**Search over biaxial strain in the (0001) plane for a prescribed volume per atom of Li2IrReO6 (R3)**

At which biaxial strain in the (0001) plane does the volume per atom of Li2IrReO6 (R3) come to 10.08 Å³ within 0.02 Å³? This was determined from a series of SevenNet-0 calculations performed with SevenNet. Runs are available at -2, -1, 0, +1 and +2 % and at no other settings.

The first run, at 0 %, gives 10.24 Å³.

Given that stretching a crystal usually gives it more volume, and that the value found so far is too high, the search continues at −2 %. The result there is 10.04 Å³.

The target therefore lies between the results at −2 % and 0 %, so −1 %, which lies between them, was tried next. It gives 10.14 Å³.

Neither −2 % nor −1 %, which are neighbours among the available settings, gives a result within the tolerance, although the target of 10.08 Å³ lies between the two. The closer is −2 %, at 10.04 Å³. A straight-line estimate between the two results places the target at approximately −1.6 %.